For Zn5SeS4 (R3m), the strain along [0001] under uniaxial stress giving a mean nearest-neighbour distance of 2.3412 Å within 0.0010 Å is sought through Stillinger-Weber calculations in LAMMPS 22 Jul 2025. We considered exclusively the values -2, -1, 0, +1 and +2 %.

We start at 0 % and obtain 2.3520 Å. At this stage the result is too high. It is known that stretching a crystal usually moves its atoms apart. The search therefore moves to -1 %, which yields 2.3462 Å. The linear estimate from the last two runs is about -1.9 %. At -2 %, nearest to it, the result is 2.3407 Å. This value is within the tolerance, and the search stops here after three runs.